The search covers 11 crystals that contain arsenic, with the aim of finding a formation energy of -0.52 eV/atom (tolerance 0.05 eV/atom). Candidates were calculated one after another with PBE in CP2K.

The candidates and their known values of mean atomic mass are given in the table below.

```
candidate,mean atomic mass (u)
Ag2As2Te3S3 (Cm),84.46
HgGeAsN (P3m1),90.54
LiTlSnAs2 (P-4m2),95.97
AlIn2SbAs2 (Cm),88.04
CaLi3MnAs3 (R-3),42.58
AlGa4As5 (Cm),68.05
Sc2ZrAs2SeS (Pmmm),63.14
Ti2GaAs3 (P-6m2),65.04
Ga2In3As2N3 (Imm2),67.58
Ni4SbAsP2S4 (P1),51.80
Na3AsH6O7 (R3),15.41
```

Within crystals that contain arsenic, earlier results link a higher mean atomic mass to a higher formation energy in most cases. The candidates were chosen on this basis. The calculation for CaLi3MnAs3, taken first, yields -0.58 eV/atom. Too low. Moving to a higher mean atomic mass, the next candidate is Sc2ZrAs2SeS (63.14 u), which yields -1.31 eV/atom. Sc2ZrAs2SeS moved the result away from the target. The mean atomic mass thus does not fully govern the outcome, and the search was continued. To raise the result, a candidate with a higher mean atomic mass was selected: LiTlSnAs2, with 95.97 u. It gives -0.14 eV/atom. From a straight line through the previous two results, the target corresponds to a mean atomic mass of about 85.31 u. Ag2As2Te3S3, at 84.46 u, is nearest among those left. Its result is 0.03 eV/atom. The result for Ag2As2Te3S3 moved away from the target, contrary to the rule of thumb, so the mean atomic mass alone does not determine the outcome. The search was continued. Since the value exceeds the target, Ti2GaAs3 was taken next because of its lower mean atomic mass of 65.04 u. The result is -0.51 eV/atom. With this result within the tolerance, the search is complete. It required five runs.